Selection of crystals of space group P3m1 by minimum direct gap

Which of 11 crystals of space group P3m1 has a minimum direct gap of 1.4 eV, within a tolerance of 0.1 eV? To answer this, the minimum direct gap is computed for each candidate in turn with WC in SIESTA. Structural relaxation preceded these calculations and was performed with PBE.

The table below gives the mean atomic mass, known in advance, for every candidate.

```
candidate   mean atomic mass (u)
HfSnC2                     80.31
MgZn3Se4                   67.04
La2LuYO6                   63.77
Zn2CdSeS2                  64.38
ScAl3Ga2N6                 29.12
MgZn3O4                    35.56
Ba2SrTi3O9                 43.32
AgBiAsI                   129.67
MgZn3S4                    43.59
ScGaIn2N4                  50.04
Mg3HgSeS3                  56.08
```

The choice of candidates rests on earlier findings for crystals of space group P3m1, according to which their mean atomic masses and minimum direct gaps mostly vary in opposite directions.

The search begins with HfSnC2, for which the calculation gives 1.1 eV.

This result is too low, so a crystal with a lower mean atomic mass is taken next: MgZn3Se4, whose mean atomic mass is 67.04 u. It gives 1.4 eV.

The value lies within the tolerance of the target, and the crystal sought has been identified after two runs.